Task: find the biaxial strain in the (0001) plane at which the maximum atomic spin moment of YCo3 (R-3m) reaches 1.304 μB, within 0.005 μB. Calculations with PBEsol in VASP. Runs are available only at -2.4, -1.6, -0.8 and 0 %.

Start at 0 %. Result: 1.394 μB. Result of the first run is above the target. That run already sat at the limit of the range, so the search can only move one way. -0.8 % gives 1.362 μB. From a linear fit to the last two runs, target near -2.25 %. Closest setting -2.4 % gives 1.301 μB. That meets the tolerance. No further runs needed.

Table of runs, in the sequence in which they were carried out:

| strain (%) | max. spin moment of an atom (μB) |
|---|---|
| 0 | 1.394 |
| -0.8 | 1.362 |
| -2.4 | 1.301 |